This search looked for the thickness of a film with (11-20) faces that brought the band gap of MgTe (wurtzite) to 2.596 eV, within 0.010 eV, using PW91 calculations in SIESTA. No runs were possible at settings other than 6.8, 11.4, 16 and 20.5 Å.

A first run was made at 20.5 Å, giving 2.548 eV.

Starting from an extreme setting gave a value that was too low. With every remaining setting on one side, 11.4 Å was tried next, and the result was 2.686 eV.

The runs at 11.4 Å and 20.5 Å bracketed the target. A run at 16 Å, between the two, gave 2.601 eV.

That value was close enough to 2.596 eV, and the search stopped there, having taken three runs.